In this example we wanted to know at which biaxial strain in the (0001) plane the minimum direct gap of SiSn (P6_3mc) reached 0.531 eV, within 0.010 eV. We answered this with PBEsol calculations in the unnamed plane-wave code. We restricted ourselves to -1.5, -1, -0.5 and 0 %, because no calculations could be carried out at any other setting.

As a starting point we chose 0 %. The result was 0.317 eV. We had started at one end of the range, and the result there was already too low. Because no setting lay further out on that side, the search could only continue in the other direction. The next run used -1 % and returned 0.462 eV. Using a linear estimate from the last two runs, we expected the target at about -1.48 %. The run at -1.5 %, the nearest available setting, gave 0.535 eV. This was within the tolerance, so the search stopped here.